Among 9 crystals of space group Pmm2 that contain sulfur, I searched for one whose band gap is 1.39 eV to within 0.03 eV. Each candidate was calculated separately with PBEsol+D3(BJ) in GPAW. I took the structures from an earlier relaxation at the r2SCAN level.

Known mean atomic mass of the candidates:

| candidate | mean atomic mass (u) |
|---|---|
| Zn4TeSe2S | 72.39 |
| Cd4TeSe2S | 95.91 |
| Mg2ZnHgTe3S | 91.18 |
| Be3HgSe2S2 | 56.21 |
| ZnCd3Se2S2 | 78.08 |
| Zn2Cd2TeSe2S | 84.15 |
| Zn3CdTeSe2S | 78.27 |
| ZnHg3Se2S2 | 111.15 |
| ZnCdHg2Se2S2 | 100.13 |

To choose among the candidates, I rely on earlier results for crystals of space group Pmm2 that contain sulfur, which show that those with a higher mean atomic mass mostly have a smaller band gap.

My first calculation was for Zn3CdTeSe2S. It gave 0.75 eV. Since the value falls short of the target, I took Be3HgSe2S2, whose mean atomic mass is lower at 56.21 u. The result was 1.38 eV. This crystal is the one I was looking for.